### Screening crystals of space group C2/m for a chosen volume per atom

Among 15 crystals of space group C2/m, I searched for one with a volume per atom within 0.30 Å³ of 10.73 Å³, calculating the candidates one at a time with PBE+U in VASP. Below, each candidate is listed with its known mean atomic mass.

<table>
<tr><th>candidate</th><th>mean atomic mass (u)</th></tr>
<tr><td>Gd2NiCu4B4</td><td>60.97</td></tr>
<tr><td>V3GaAg2O8</td><td>40.45</td></tr>
<tr><td>Li3Co4SnO8</td><td>31.45</td></tr>
<tr><td>Ta2O5</td><td>63.13</td></tr>
<tr><td>Na3CoNi4O8</td><td>30.67</td></tr>
<tr><td>V3CrTl2O8</td><td>52.97</td></tr>
<tr><td>Sr2Zn2CoF10</td><td>36.99</td></tr>
<tr><td>CrFe3Ag4O8</td><td>48.69</td></tr>
<tr><td>RbKCoF4</td><td>37.07</td></tr>
<tr><td>Ba2YFe3O7</td><td>49.47</td></tr>
<tr><td>LiV7O12</td><td>27.78</td></tr>
<tr><td>Rb3FeAs2O8</td><td>42.15</td></tr>
<tr><td>V2Mn2O7</td><td>29.43</td></tr>
<tr><td>SrEu4Se5</td><td>109.03</td></tr>
<tr><td>V3CoHgO10</td><td>38.16</td></tr>
</table>

I relied on a trend seen in earlier results for crystals of space group C2/m: where the mean atomic mass is higher, the volume per atom is mostly larger as well. My first calculation was for V2Mn2O7. The result is 13.31 Å³. That is too high, so I turned next to a crystal with a lower mean atomic mass: LiV7O12, whose mean atomic mass is 27.78 u. It gives 10.62 Å³. So this is the crystal that the search was meant to find, reached after two runs.